Target: a density of states near the Fermi level of 0.502 states/eV per atom, within 0.020 states/eV per atom, among 12 crystals that contain tantalum. Each candidate is calculated with PBEsol in VASP, one after the other.

The table below collects the mean nearest-neighbour distance of all candidates, as obtained in earlier calculations.

| candidate | structure | mean nearest-neighbour distance (Å) |
|---|---|---|
| TaWSi4 | Cmmm | 2.6424 |
| Ba2TaPO6 | P4/mmm | 2.1497 |
| Ta4WN5 | P-6m2 | 2.2047 |
| Li2TaAgO4 | P-6m2 | 1.9956 |
| Ta3C2 | P-3m1 | 2.1670 |
| Zr2Ta3 | R-3m | 2.8657 |
| Ta2SiGe | Pmm2 | 2.6720 |
| TaAl2W3Mo2 | C2 | 2.5590 |
| Ta2NbGe6 | C222 | 2.6543 |
| Ta3PtSi4 | Pm | 2.4718 |
| TaAl2Pt | Pmc2_1 | 2.7102 |
| Ta3Cu2 | I4/mmm | 2.6646 |

The choice of candidate follows a trend from earlier results for crystals that contain tantalum: where the mean nearest-neighbour distance is larger, the density of states near the Fermi level is mostly higher as well.

1. For TaAl2W3Mo2, the first candidate, the result is 0.301 states/eV per atom.
2. The result lies below the target. Next is TaAl2Pt, whose mean nearest-neighbour distance of 2.7102 Å is larger, and the calculation gives 0.501 states/eV per atom.

This crystal meets the target of 0.502 states/eV per atom, found after two runs.